The pressure required for a set effective electron mass in SnO (Cmce)

For SnO (Cmce), the effective electron mass depends on the pressure. Using mBEEF in VASP, we search for the pressure that gives 0.26 mₑ, within 0.01 mₑ. These calculations start from structures relaxed with HSE06+D3. Consider only 0, 2, 4 and 6 GPa, since runs at any other setting are not possible here.

The first run, at 2 GPa, gives 0.28 mₑ. Too high. To learn which way to move, a second run follows at 6 GPa, giving 0.24 mₑ. A linear estimate based on the last two runs gives about 4.0 GPa. At 4 GPa, the nearest available setting, the result is 0.26 mₑ. The tolerance is satisfied, and the search is complete.

The runs described above are listed below in the order in which they were made.

```json
[
  {"pressure (GPa)": 2, "electron mass (mₑ)": 0.28},
  {"pressure (GPa)": 6, "electron mass (mₑ)": 0.24},
  {"pressure (GPa)": 4, "electron mass (mₑ)": 0.26}
]
```